Which strain along [001] under uniaxial stress gives Hf2N (rutile) the mean nearest-neighbour distance we want?

For Hf2N (rutile), the aim is a mean nearest-neighbour distance of 2.198 Å, within 0.002 Å. The question is what strain along [001] under uniaxial stress gets there, and CHGNet 0.3.0 calculations in the chgnet package answer it. Not every setting is open to calculation. Runs can be carried out at 0, +1, +2 and +3 % only.

To begin with, a calculation at 0 % yields 2.209 Å. With the first run at a limit of the range and its value too high, the remaining candidates all lie on one side. Trying +1 % next gives 2.197 Å.

This lands close enough to the target of 2.198 Å, and the search stops there. For exactly 2.198 Å, interpolation between the runs gives a setting of about +0.92 %.